The band gap of MgHCl (P6_3/mmc) should come to 3.573 eV (tolerance 0.008 eV). The biaxial strain in the (11-20) plane is varied, and each setting is calculated with r2SCAN in VASP. Calculations are limited to 0, +0.75, +1.5 and +2.25 %.

The first setting tried is 0 %, which gives 3.728 eV. Too high on the first run, which already used an extreme setting. The remaining choices all lie on one side. Trying +1.5 %: 3.625 eV.

On a linear estimate the target lies at about +2.26 %. The closest setting that can be run is +2.25 %: 3.574 eV. This meets the target of 3.573 eV. Search ends.

All runs described above are listed below in the order they were made.

```
strain (%)	band gap (eV)
0	3.728
1.5	3.625
2.25	3.574
```